We searched 13 films that contain lanthanum for one with an ionisation energy of 5.648 eV, to within 0.100 eV. Candidates were calculated one after the other with PBEsol in the unnamed code.

From earlier calculations, the mean nearest-neighbour distance of each candidate is known. We list these values here.

```
candidate            crystal structure                     film  mean nearest-neighbour distance (Å)
Li7La3Cu2Bi6(10-10)                  –  12 Å, Cu at the surface                               2.7477
La5Bi5S2O18(001)                     –   10 Å, S at the surface                               2.1678
KLaTi2O6(100)                    I-42m                   10.9 Å                               1.9892
LaSO(110)                         Cmce                   13.4 Å                               2.2255
LaAlO3(11-20)                     R-3c                   10.7 Å                               1.9680
LaY3O6(11-20)                     P3m1                    7.4 Å                               2.1868
LaNiBi(110)               half-Heusler                   11.7 Å                               2.6959
LaScO3(001)                       Pnma                    8.5 Å                               2.1074
LaAs2(001)                      P2_1/c                   15.2 Å                               2.6617
La2MgMnO6(11-20)                   R-3                   11.0 Å                               1.9775
La5Bi5Se2O18(001)                    –  10 Å, Se at the surface                               2.1766
La2SbTe3(100)                   P4/nmm                    8.8 Å                               3.0875
LaBiO4(001)                          –   10 Å, O at the surface                               2.1352
```

Earlier results for films that contain lanthanum show that those with a larger mean nearest-neighbour distance mostly have a lower ionisation energy. We use this to guide the choice of candidates. For the first candidate, LaNiBi(110), the calculation yields an ionisation energy of 3.444 eV. This is too low, so the next candidate should have a smaller mean nearest-neighbour distance. We chose LaAlO3(11-20), with a mean nearest-neighbour distance of 1.9680 Å, which gives 6.291 eV. A linear estimate from the last two results places the target near a mean nearest-neighbour distance of 2.1324 Å. The closest remaining candidate is LaBiO4(001), at 2.1352 Å, which gives 5.804 eV. From the last two results, a straight line suggests a mean nearest-neighbour distance of about 2.1888 Å. The nearest candidate still available is LaY3O6(11-20), with 2.1868 Å, and its result is 4.283 eV. Too low a value calls for a smaller mean nearest-neighbour distance. The next candidate is La5Bi5S2O18(001), at 2.1678 Å, and it gives 5.876 eV. Since the result is too high, we moved to a larger mean nearest-neighbour distance and calculated La5Bi5Se2O18(001) (2.1766 Å), obtaining 5.670 eV. The search is complete: this is the crystal being looked for.